Finding a maximum zone-centre phonon frequency without LO shift match among crystals of space group I-4m2 that contain nitrogen

Goal: among 13 crystals of space group I-4m2 that contain nitrogen, find one with a maximum zone-centre phonon frequency without LO shift of 670 cm⁻¹, within 20 cm⁻¹. Maximum zone-centre phonon frequency without LO shift is calculated one candidate at a time with PET-OMAD-S in UPET 0.3.1. Known mean atomic mass for each candidate:

```
candidate   mean atomic mass (u)
Zr2TiMoN4                   47.8
Ga3BiN2                     74.4
In3As2N                     84.7
AlIn2As2N                   70.1
TiSiN                       30.0
ScAl2In2N5                  39.9
InAg2IN2                    80.9
YSc2GaN4                    38.1
TiMoN                       52.6
Al2InAs2N                   55.4
B7PN6                       13.6
Ti2Mo2CN                    52.3
B3AsN2                      22.6
```

Guide for the selection: in earlier results for crystals of space group I-4m2 that contain nitrogen, mean atomic masses and maximum zone-centre phonon frequencies without LO shift mostly move in opposite directions. First candidate: Al2InAs2N. Maximum zone-centre phonon frequency without LO shift: 438 cm⁻¹. Result too low. Next candidate TiSiN, mean atomic mass 30.0 u, lower than before. Result 651 cm⁻¹. The result is close enough to 670 cm⁻¹, so this crystal is the one. Search finished.